For GeSiC2 (P-6m2), the share of Ge replaced by Sn is sought at which the lattice parameter c equals 6.9537 Å to within 0.0030 Å. The runs are done with r2SCAN+rVV10 in the unnamed code. Runs are available only at 0, 33.3, 66.7 and 100 %.

A first calculation at 0 % yields 7.0221 Å. The starting setting lay at the limit of the range, and its value exceeded the target. All remaining candidates lay on one side of it. 33.3 % was tried next and gave 6.9863 Å. A linear estimate from the last two results puts the target near 64 %. The closest setting is 66.7 %, which gives 6.9646 Å. The last step went the right way but not far enough, so the next run is at 100 %. It gives 6.9523 Å. This meets the target of 6.9537 Å within the tolerance, and the search stops after four runs.